# How biaxial strain in the (001) plane controls the band gap of ZrO2 (P4_2/nmc)

We look for the biaxial strain in the (001) plane that gives ZrO2 (P4_2/nmc) a band gap of 4.12 eV, to within 0.02 eV. Each run is a PBE calculation in GPAW. Before these calculations, the crystal structures had been relaxed with another method, PBEsol. Each run must use one of the listed settings. These are -2.4, -1.2, 0, +1.2 and +2.4 %.

The first run, at 0 %, gives 4.05 eV.

The result is too low. One run says nothing about direction. So -2.4 % is tried. The result is 4.18 eV.

By a straight line through the last two points, the target lies at about -1.3 %. The run at -1.2 %, the nearest setting, gives 4.13 eV.

That is close enough to 4.12 eV. The search stops after three runs.